We want to find the share of Ga replaced by In at which the lattice parameter a of Al2Ga3Sb4As (Imm2) reaches 4.392 Å, within 0.008 Å. We answer this with calculations using PBEsol in the unnamed plane-wave code. The runs are limited to 0, 33.3, 66.7, 83.3 and 100 %.

We begin with a run at 33.3 %. It gives 4.334 Å. The value is too low. With only one run, we do not know which direction helps. We try 0 % next and get 4.277 Å.

The last two runs give a linear estimate of about 67 %. The nearest available setting is 66.7 %. It gives 4.388 Å. That is close enough to the target of 4.392 Å. The search stops here.